We are looking among 16 crystals of space group P-3m1 for one with a band gap of 1.320 eV, give or take 0.060 eV. Candidates are calculated one by one with vdW-DF in SIESTA. The geometries were taken as relaxed with PBE+D3(BJ), a different method from the one used for these results. The table gives the mean atomic mass of each candidate, which is known in advance.

```
candidate  mean atomic mass (u)
HfPt2Se6                 115.83
Al2SeS                    41.25
TaSnSe4                  102.59
CdB2I8                   104.48
ZnB2I8                   100.20
In2SeS                    85.17
Zr2Hf3S10                 69.23
ZrTaSe4                   98.01
TaWSe4                   113.45
Ga2SeS                    62.62
MoSnSe4                   88.42
CaB2I8                    97.90
TiTaSe4                   90.78
TaMoSe4                   98.80
Pd3P2S8                   49.05
WMoSe4                    99.28
```

Among crystals of space group P-3m1, those with a higher mean atomic mass mostly have a smaller band gap, judging by earlier results. That shapes which candidate we try.

We start with TiTaSe4. Its band gap is 0.000 eV.

Since the value is too low, we try Al2SeS, which has a lower mean atomic mass of 41.25 u. Result: 1.395 eV.

A linear estimate from the last two points lands at about 43.91 u for mean atomic mass. The closest remaining candidate is Pd3P2S8 (49.05 u), which gives 1.409 eV.

Pd3P2S8 moved us further from the target, contrary to the rule of thumb. So mean atomic mass alone does not decide it, and we continue. Since the value is too high, we try Ga2SeS, which has a higher mean atomic mass of 62.62 u. Result: 1.333 eV.

This crystal fits the requirement, which wraps up the search after four runs.